Among 15 crystals of space group P2/c, one is sought whose density is 4.982 g/cm³, within 0.100 g/cm³. Each candidate is calculated in turn, using PBE in VASP.

The table lists each candidate with its mean atomic mass, which is already known.

\begin{tabular}{lr}
\hline
candidate & mean atomic mass (u) \\
\hline
YTaO4 & 55.6 \\
SiGe & 50.4 \\
ZrSnO4 & 45.7 \\
ZrGeO4 & 38.0 \\
HfTiSi4 & 56.4 \\
TaInO4 & 60.0 \\
LuNbO4 & 55.3 \\
YNbO4 & 41.0 \\
MgZnPbN2 & 65.0 \\
NbBiO4 & 61.0 \\
ScTaO4 & 48.3 \\
Zr4CN & 65.2 \\
GeSnO4 & 42.6 \\
MnMoN & 55.0 \\
LaTaO4 & 64.0 \\
\hline
\end{tabular}

Earlier work on crystals of space group P2/c gives a rule. A higher mean atomic mass mostly means a higher density. The search follows this rule. The search begins with MnMoN, which gives 8.276 g/cm³. This is too high. So the next candidate should have a lower mean atomic mass. It is ZrGeO4, with a mean atomic mass of 38.0 u. It gives 4.963 g/cm³. The value is close enough to 4.982 g/cm³. This crystal is therefore the answer.